At which biaxial strain in the (111) plane does the volume per atom of ZnS (zinc blende) come to 19.50 Å³, within 0.02 Å³? We find out with PBEsol in VASP 6.6.1. We restrict the search to the settings we can compute, which are -0.5, 0, +0.5 and +1 %.

At 0 % the calculation gives 19.24 Å³.
Our current result is too low. Because stretching a crystal usually gives it more volume, we choose +1 % next. That run gives 19.50 Å³.
The result is within the tolerance, so no further run is needed.